**Strain along [11-20] under uniaxial stress that gives Sc5Al2N7 (R-3m) the wanted volume per atom**

For Sc5Al2N7 (R-3m), the volume per atom depends on the strain along [11-20] under uniaxial stress. This search finds the strain along [11-20] under uniaxial stress that gives a volume per atom of 10.82 Å³, within 0.01 Å³. The calculations are done with PBE in Quantum ESPRESSO. Calculations are restricted to the settings 0, +1.5, +3 and +4.5 %.

The search starts at 0 %. The result is 10.63 Å³. The current value is too low. It is known that stretching a crystal usually gives it more volume. The search therefore moves to +3 %, which gives 10.82 Å³. The target of 10.82 Å³ is reached within the tolerance. The search stops after two runs.